## A target maximum gap near the Fermi level among point defects in crystals that contain gallium

We search 13 point defects in crystals that contain gallium for a maximum gap near the Fermi level of 0.870 eV, within 0.060 eV, calculating one candidate after another with PBEsol in the unnamed code. The table shows the distance to the site's neighbours of every candidate, taken from earlier calculations.

| candidate | crystal structure | defect | mean distance to neighbours (Å) |
|---|---|---|---|
| AlGa7As8 | Pm | Ge-doped, cell of 32 atoms | 2.4174 |
| MgGaInO4 | R3m | Sn-doped, cell of 28 atoms | 2.1412 |
| GaAgSe2 | I-42d | Cl-doped, cell of 32 atoms | 2.7430 |
| Al2GaInN4 | Cm | Mg-doped, cell of 32 atoms | 2.0597 |
| Ga4CdO7 | C2/c | Ni-doped, cell of 24 atoms | 1.8482 |
| GaP | zinc blende | 3.7% Se | 2.5237 |
| ScGaCu2O4 | P-3m1 | Hg-doped, cell of 32 atoms | 2.2719 |
| GaCuTe2 | I-42d | Al-doped, cell of 40 atoms | 2.6369 |
| Ti2GaPt2Sb | I-42d | Nb-doped, cell of 24 atoms | 2.8799 |
| Ga3AlAs4 | P-4m2 | Hg-doped, +1% biaxial strain in the (001) plane, cell of 32 atoms | 2.5909 |
| Sc2GaIn2N5 | Cm | S-doped, cell of 30 atoms | 2.4908 |
| GaIn2P3 | Imm2 | Zn-doped, cell of 30 atoms | 2.3610 |
| GaN | zinc blende | V-doped, cell of 32 atoms | 1.9504 |

For point defects in crystals that contain gallium, earlier results point to a pattern: when the distance to the site's neighbours is larger, the maximum gap near the Fermi level is mostly smaller. We choose candidates with that in mind.

Starting with Cl-doped GaAgSe2, we get 0.209 eV. Below the target, so a smaller distance to the site's neighbours is next: Ge-doped AlGa7As8 with 2.4174 Å. Result: 0.524 eV. Fit a straight line to the last two results and the target falls at a distance to the site's neighbours of roughly 2.0598 Å. We take Mg-doped Al2GaInN4, with 2.0597 Å, and get 1.805 eV. Drawing a line through the last two points, the target sits near a distance to the site's neighbours of 2.3208 Å. Zn-doped GaIn2P3 comes closest with 2.3610 Å and gives 0.856 eV. That matches the target 0.870 eV within the tolerance, so this is the crystal we wanted.